# Reaching a target band gap in BN (wurtzite) by adjusting the shear strain between [1-100] and [0001]

At what shear strain between [1-100] and [0001] does the band gap of BN (wurtzite) come to 9.43 eV, within 0.02 eV? Calculations with GFN1-xTB in tblite answer this. The available settings are limited to 0, +1.5, +3 and +4.5 %.

At 0 %, the first calculation yields 9.66 eV.

The value from the first run, made at one end of the range of settings, is too high. The remaining candidates all lie on one side of it. Taking +1.5 % next, we get 9.58 eV.

A linear estimate from the last two runs points to about +4.3 %. The nearest setting we can use is +4.5 %, and it gives 9.26 eV.

A straight line through the last two runs reaches the target at about +2.9 %. The nearest setting available is +3 %, which gives 9.43 eV.

This lies within the tolerance around the target of 9.43 eV, and the search stops after four runs.